The search varies the biaxial strain in the (0001) plane until the density of ZnS (P6_3mc) matches 4.305 g/cm³ within 0.009 g/cm³, using PBEsol in GPAW 26.7.0. Runs are possible at -1.6, -0.8, 0, +0.8 and +1.6 % only.

At 0 %, the first calculation gives 4.214 g/cm³. The current value is too low. It is known that stretching a crystal usually lowers its density. This points the search to −1.6 %, and the run there gives 4.307 g/cm³. The value falls within the tolerance of the target, which ends the search.